Pressure required for a given density of states near the Fermi level of Fe4Te3S (I4mm)

At which pressure does the density of states near the Fermi level of Fe4Te3S (I4mm) come to 0.74 states/eV per atom, within 0.01 states/eV per atom? Calculations with LDA, performed in CP2K, are used to answer this. The crystal structures used here had previously been relaxed with PBE+D3(BJ). Calculations are available only at the following settings: 0, 3, 6 and 12 GPa.

At 12 GPa, the initial run gives 0.70 states/eV per atom. The first run, at the extreme setting, fell short of the target. The search is thus confined to one side, and the next run, at 3 GPa, gives 0.74 states/eV per atom. This meets the tolerance, and the search is complete after two runs.